### Finding the pressure that gives NbSn2S6 (P-3m1) a chosen density

The question is at which pressure the density of NbSn2S6 (P-3m1) reaches 4.672 g/cm³, within 0.030 g/cm³. Calculations with rVV10 in the unnamed code answer it. Only the settings 0, 2, 4 and 6 GPa are available for runs.

The search starts at 6 GPa. The value there is 4.825 g/cm³. The value so far is too high. It is known that pressure raises the density. The next setting is chosen on the side this points to. That setting is 2 GPa. It gives 4.527 g/cm³. Drawing a straight line through the last two results gives about 3.9 GPa. The closest setting available is 4 GPa. It yields 4.689 g/cm³. This is close enough to the target. No further runs are needed.